## Searching crystals of space group I-4m2 for a chosen formation energy

We searched 12 crystals of space group I-4m2 for one with a formation energy of -1.500 eV/atom, within 0.100 eV/atom, computing the formation energy of each candidate in turn with PBE in the unnamed code.

For each candidate the mean nearest-neighbour distance is already known from earlier calculations:

```
candidate    mean nearest-neighbour distance (Å)
LaGdGe2Sn2                                2.8721
LuAgSO                                    2.4552
GeBi2Te4                                  3.0635
La2Ga5In5Co                               2.7782
LaTa2AgO7                                 2.0519
RuWN                                      2.0722
SnBi2Te4                                  3.1498
TiTaO4                                    2.0044
GePb2                                     2.8478
GdErV2O8                                  1.8233
PbBi2Te4                                  3.1444
MnAuSb                                    2.7898
```

Earlier results for crystals of space group I-4m2 show that those with a larger mean nearest-neighbour distance mostly have a higher formation energy, which guides the choice among these candidates. The search began with GeBi2Te4, with a result of -0.060 eV/atom. The value is above the target, and the next candidate therefore has a smaller mean nearest-neighbour distance. For LuAgSO, with 2.4552 Å, the result is -1.464 eV/atom. This is within the tolerance, so the crystal sought has been found after two runs.